The hunt through crystals that contain titanium for a given Fermi velocity

Which of 12 crystals that contain titanium has a Fermi velocity of 3.69 ×10⁵ m/s, within 0.10 ×10⁵ m/s? To find out, the Fermi velocity is calculated with rVV10 in VASP, one candidate at a time. Earlier calculations give the volume per atom of each candidate, as listed below.

```
candidate          volume per atom (Å³)
HfTiN2 (R3m)                     13.685
TiCu2Au (F-43m)                  14.976
TiAl3 (I4/mmm)                   15.854
TiCl2 (CdI2 type)                19.841
TiC (rock salt)                  10.350
TiV (WC type)                    15.572
TiSeS (P3m1)                     21.060
TiTeS (P3m1)                     23.905
TiAl2 (Immm)                     16.305
TiNb (CsCl type)                 17.664
TiGeSnC (R3m)                    20.149
TiNbN2 (P4/mmm)                  10.488
```

Within crystals that contain titanium, earlier results link a larger volume per atom to a lower Fermi velocity in most cases. That link steers the choice.

Calculated first, TiAl3 yields a Fermi velocity of 4.60 ×10⁵ m/s. The result is too high. Aiming lower, we pick a candidate with a larger volume per atom, namely TiNb with 17.664 Å³, and obtain 3.65 ×10⁵ m/s. This crystal meets the target, and the search stops here.